**A target formation energy among crystals that contain cadmium**

The question is which of 9 crystals that contain cadmium has a formation energy of -1.234 eV/atom to within 0.040 eV/atom. The formation energy is obtained candidate by candidate from PBE calculations in VASP 6.6.1.

From earlier calculations, the mean nearest-neighbour distance of each candidate is already known, and the values are listed below.

| candidate | mean nearest-neighbour distance (Å) |
|---|---|
| CdAs (wurtzite) | 2.6192 |
| ZnCd2Hg2Te5 (R3m) | 2.8123 |
| CdSn2Te2Se (P2_1/m) | 3.0362 |
| ZnCd2HgSe4 (P3m1) | 2.6157 |
| CdCuSn2O6 (R3) | 2.0977 |
| Mg3CdNi2Te6 (Pm) | 2.6704 |
| Zn3CdTe3S (Pmm2) | 2.5694 |
| Li5CdAg6Sn4 (Fmm2) | 2.9088 |
| CrCd2O4 (I4/mmm) | 2.0059 |

Earlier results for crystals that contain cadmium show that those with a larger mean nearest-neighbour distance mostly have a higher formation energy, and we use this to guide the choice of the next candidate.

For the first candidate, CdSn2Te2Se, the calculation gives -0.326 eV/atom. The result is too high, so we pick ZnCd2HgSe4, which has a smaller mean nearest-neighbour distance of 2.6157 Å. Its calculation gives -0.513 eV/atom. That is too high, so the next candidate should have a smaller mean nearest-neighbour distance: CdCuSn2O6, with 2.0977 Å, which gives -1.228 eV/atom. This crystal satisfies the target of -1.234 eV/atom, which ends the search.